**Tuning the mean nearest-neighbour distance of TiNi2Sn (Heusler) by pressure**

The question here is which pressure gives TiNi2Sn (Heusler) a mean nearest-neighbour distance of 2.5753 Å, within 0.0020 Å, and we settled it with PET-OMAD-S calculations in UPET 0.3.1. The available runs are restricted to 0, 2, 4, 6 and 8 GPa, and intermediate settings were not computed.

A first calculation at 4 GPa yields 2.5940 Å. It is known that pressure usually brings the atoms closer together. As the value so far is too high, the search turned to 6 GPa, where the result was 2.5845 Å. The last two runs, joined by a straight line, suggest roughly 7.9 GPa, and the nearest setting we could use, 8 GPa, yields 2.5755 Å. This is within the tolerance, which ends the search after three runs.